Which of 11 crystals that contain scandium has a longitudinal speed of sound of 4.698 km/s, within 0.100 km/s? The longitudinal speed of sound is calculated with MACE-MPA-0 in MACE 0.3.16, one candidate at a time. Known values of the volume per atom, from earlier calculations:

| candidate | structure | volume per atom (Å³) |
|---|---|---|
| Sc3AlGaN5 | R3m | 10.5 |
| Sc5Al2N7 | I-4m2 | 13.4 |
| ScZrAl6 | Fm-3m | 17.3 |
| ScInCu2O4 | P2/m | 13.8 |
| ScSb | rock salt | 25.6 |
| LuYSc2O6 | R3 | 13.1 |
| YScAlN3 | P2/m | 11.6 |
| Sc2ZrAs2Se2 | Pmmm | 22.6 |
| Sc2AlInS6 | R3 | 20.6 |
| Sc2GaN3 | P-3m1 | 10.9 |
| YScSb | P4/nmm | 25.9 |

In earlier results for crystals that contain scandium, volume per atom and longitudinal speed of sound mostly move in opposite directions. A candidate with a larger volume per atom is therefore expected to have a lower longitudinal speed of sound.

The search starts with Sc2ZrAs2Se2, which gives 5.176 km/s. The result exceeds the target, so a crystal with a larger volume per atom follows. ScSb, with 25.6 Å³, gives 4.704 km/s. This crystal meets the target of 4.698 km/s, and the search ends after two runs.